**Locating the biaxial strain in the (110) plane at which GaAs (zinc blende) reaches a target mean nearest-neighbour distance**

This section describes a search: at which biaxial strain in the (110) plane does the mean nearest-neighbour distance of GaAs (zinc blende) come to 2.469 Å, within 0.002 Å? The calculations were done with PBEsol, using GPAW. Keep in mind that calculations can be run only at -2, -1, 0, +1 and +2 %, so the answer has to be one of these settings.

The first run, at 0 %, gives 2.464 Å. The result so far is too low, and stretching a crystal usually moves its atoms apart. On that basis the search continues with +2 %, which returns 2.477 Å. Drawing a straight line through the last two results, we expect the target at about +0.8 %. The nearest setting we can use is +1 %, and it gives 2.470 Å. This is within the tolerance, so the search ends here.

Below, the same runs are set out in a single table, in the order in which they were carried out.

| strain (%) | mean nearest-neighbour distance (Å) |
|---|---|
| 0 | 2.464 |
| 2 | 2.477 |
| 1 | 2.470 |